Which strain along [111] under uniaxial stress gives Cd2Os2O7 (Fd-3m) a mean nearest-neighbour distance of 1.995 Å, within 0.001 Å? We find out by calculation with r2SCAN in VASP 6.6.1. Only the settings -3, -2, -1 and 0 % are open to us.

We begin at 0 %. The result is 2.010 Å. So far the value is too high. We know that stretching a crystal usually moves its atoms apart. The search therefore moves to −2 %. The result is 2.000 Å.

Draw a straight line through the last two results. It meets the target near −3.0 %. We run the nearest setting, −3 %, and get 1.995 Å. This meets the target within the tolerance. The search took three runs.

The runs above are summarized in the table below. They appear in the order in which they were made.

| strain (%) | mean nearest-neighbour distance (Å) |
|---|---|
| 0 | 2.010 |
| −2 | 2.000 |
| −3 | 1.995 |